### Crystals of space group C2/m and the search for a wanted band gap

The task is to find, among 13 crystals of space group C2/m, a crystal with a band gap of 1.42 eV within 0.08 eV. We use PBEsol in VASP and treat the candidates one by one. The table below gives the known mean atomic mass of each candidate.

```
candidate   mean atomic mass (u)
Be3CdF8                    24.29
TiNb4CN4                   48.75
Nb2Te3                    113.72
NaCu7O4                    44.32
Zr2Ta2ReW                 152.40
In2WMoAs2                 109.88
Y2Sc2InN5                  45.26
Mg2HgC3N6                  30.77
V2ZnCdO7                   35.61
K2LaScTe4                  96.56
Mg2ZnHg3O6                 67.65
SnBiSbTe4                 137.12
Zn6Se5S                    68.27
```

The choice of the next candidate follows a trend seen in earlier results for crystals of space group C2/m: a higher mean atomic mass mostly comes with a smaller band gap.

The first candidate is TiNb4CN4, and its band gap comes out as 0.00 eV. Too low a value calls for a lower mean atomic mass. With 24.29 u, Be3CdF8 fits, and its calculation yields 5.19 eV. A straight line through the last two results puts the target at a mean atomic mass of about 42.06 u. Among the remaining candidates, NaCu7O4 comes nearest (44.32 u), and it gives 0.86 eV. This result is too low, so we turn to a crystal with a lower mean atomic mass: Mg2HgC3N6, whose mean atomic mass is 30.77 u. It gives 1.47 eV. The crystal therefore satisfies the condition, and the search stops here.